Among 15 crystals of space group I-4 that contain oxygen, the one with a shear modulus of 19.3 GPa, within 1.0 GPa, was sought. The shear modulus was calculated for one candidate at a time with MACE-MPA-0 in MACE 0.3.16.

For each candidate, the formation energy is known from previous calculations and is shown in the table below.

```
candidate   formation energy (eV/atom)
AgSiBO4                         -2.178
Cu4SiSnO8                       -1.198
AgPbBO4                         -1.310
Ta2GeSnO8                       -2.298
HfZn4SiO8                       -2.204
BeTeO4                          -1.551
BeSeO4                          -1.485
LiCdPO4                         -2.205
HfNbGe2O8                       -2.482
AgSnBO4                         -1.583
Mg4SiGeO8                       -2.684
ZrHfTiGeO8                      -3.061
GaPO4                           -2.314
BeSO4                           -2.015
AgGeBO4                         -1.683
```

In the search, use was made of the tendency, seen in earlier results for crystals of space group I-4 that contain oxygen, of a higher formation energy to go mostly with a lower shear modulus.

The search was begun with BeSO4, for which 32.0 GPa was obtained. Too high a result led to the choice of a crystal with a higher formation energy, namely AgGeBO4 (-1.683 eV/atom), which yielded 35.5 GPa. Contrary to expectation, the result for AgGeBO4 lies further from the target, so the formation energy alone is not decisive. Further candidates were then calculated. A crystal with a higher formation energy was needed after this high value, and Cu4SiSnO8, at -1.198 eV/atom, was calculated, giving 18.0 GPa. A straight line through the last two results indicates a formation energy near -1.234 eV/atom. Among those left, AgPbBO4 (-1.310 eV/atom) is nearest and gave 13.9 GPa. The calculation for AgPbBO4 contradicted the rule of thumb by moving away from the target. Other factors besides the formation energy are therefore involved, and the search was continued. As the value fell short of the target, BeTeO4, whose formation energy is lower at -1.551 eV/atom, was calculated next and gave 19.6 GPa. With this, the sought crystal was found after five runs in total.